In this section I try to find which of 12 crystals of three elements has a minimum direct gap of 6.667 eV to within 0.200 eV, calculating the minimum direct gap of one candidate after another with PBE0 in PySCF. For the structures, I used geometries that had been relaxed earlier with LDA.

Each candidate is listed below together with its mean atomic mass, which was known in advance.

```
candidate	mean atomic mass (u)
In3AsP2 (P3m1)	80.22
In3BN4 (P3m1)	51.41
AlIn2Sb3 (P3m1)	103.65
BaZrO3 (cubic perovskite)	55.31
Al2AsP (Pmn2_1)	39.96
In2AsP (Pmn2_1)	83.88
Al2BiSb (P-4m2)	96.18
Cd2SeS (Pmn2_1)	83.96
Al4AsP3 (Amm2)	34.47
AlIn3As4 (Cm)	83.89
Al3BN4 (P3m1)	18.47
In4AsP3 (Amm2)	78.39
```

Previous results for crystals of three elements reveal a tendency for a higher mean atomic mass to accompany a smaller minimum direct gap, and the candidates were chosen with this in mind.

The search begins with In4AsP3, for which the calculation gives 1.790 eV. Because the last result is too low, Al4AsP3 was taken next, as its mean atomic mass of 34.47 u is lower, and the calculation gives 2.804 eV. Since the result is too low, I chose a crystal with a lower mean atomic mass next, namely Al3BN4 (18.47 u), and it gives 6.748 eV. That is within the tolerance, which identifies this crystal as the one being searched for.